### Finding the pressure that gives Sr2H2BrCl (P4mm) the wanted lattice parameter c

For Sr2H2BrCl (P4mm), we look for the pressure at which the lattice parameter c comes to 6.6051 Å, allowing 0.0400 Å either way. We use PBEsol in SIESTA for each calculation. For this question, the runs are limited to 0, 4, 8, 12 and 16 GPa. Other settings cannot be computed here.

We start at 0 GPa and get 7.0559 Å.

The value so far is too high. Since pressure usually shortens the lattice parameters, the next run uses 4 GPa, and it gives 6.7953 Å.

If we draw a straight line through the last two results, it hits the target at about 6.9 GPa. We run the nearest available setting, 8 GPa, and get 6.6082 Å.

This falls within the tolerance, so the search is finished.